This search concerns SmCo2Ge2 (I4/mmm) and its density. The target is 8.44 g/cm³, with a tolerance of 0.01 g/cm³. The setting to vary is the biaxial strain in the (001) plane, and the runs use MACE-MPA-0 in MACE. Calculations are available only at -2.4, -1.6, -0.8 and 0 %.

At -1.6 %, the first run gives 8.54 g/cm³. The last value was too high. It is known that stretching a crystal usually lowers its density. We therefore try 0 %. With this setting the result is 8.41 g/cm³. The target falls between the runs at -1.6 % and 0 %. A run at -0.8 %, which lies in between, gives 8.48 g/cm³. No available setting meets the target. The results for -0.8 % and 0 % lie on either side of 8.44 g/cm³. Both miss the tolerance. The closest is 0 %, which gives 8.41 g/cm³. Straight-line interpolation puts the target at about -0.34 %.